# Selecting among crystals that contain yttrium by Young's modulus

To find a crystal among 11 crystals that contain yttrium with a Young's modulus of 188.69 GPa to within 5.00 GPa, sequential HSE06 calculations were carried out in the unnamed code.

The formation energy of each candidate, known from earlier calculations, is listed below.

| candidate | structure | formation energy (eV/atom) |
|---|---|---|
| YTaO4 | Cmc2_1 | -3.3291 |
| Y3Zn2Au | P4/mmm | -0.5712 |
| Y3AlO | Pm-3m | -1.4299 |
| La3YO | Pm-3m | -1.1527 |
| YInCO | P6_3mc | -1.2215 |
| Y3Zn2Ag | P4/mmm | -0.3842 |
| YCuO2 | R-3m | -2.5410 |
| Y2O3 | Pnma | -3.6142 |
| Y3InO | Pm-3m | -1.5037 |
| Y3Mg2Sn | P-3m1 | -0.4147 |
| YAlCO | P6_3mc | -1.7784 |

Candidates were chosen according to earlier findings for crystals that contain yttrium, in which a higher formation energy mostly accompanied a lower Young's modulus.

The calculation for Y3InO, the first candidate, yielded 123.48 GPa. As the result was too low, YCuO2 followed, with a lower formation energy of -2.5410 eV/atom. It gave 106.10 GPa. The result for YCuO2 moved away from the target, contrary to the rule of thumb, so the formation energy did not determine the outcome alone. The search continued. As the result was too low, Y2O3 followed, with a lower formation energy of -3.6142 eV/atom. It gave 189.53 GPa. This value fell within the tolerance, so the crystal was accepted and the search was concluded.